We looked for the strain along [110] under uniaxial stress at which the volume per atom of YN (rock salt) comes to 14.72 Å³, give or take 0.02 Å³. All runs were done with PBE in GPAW. Runs exist for -1.6, -0.8, 0, +0.8 and +1.6 % and for no other settings.

Starting at 0 %, we get 14.67 Å³. The value so far is too low. Since stretching a crystal usually gives it more volume, the next setting to try is +0.8 %, which gives 14.75 Å³. This search has no setting that works. The target of 14.72 Å³ sits between the results for 0 % and +0.8 %, which are next to each other among the available settings, and neither is close enough. Of the two, +0.8 % comes nearest with 14.75 Å³. A linear interpolation gives about +0.50 % for the target.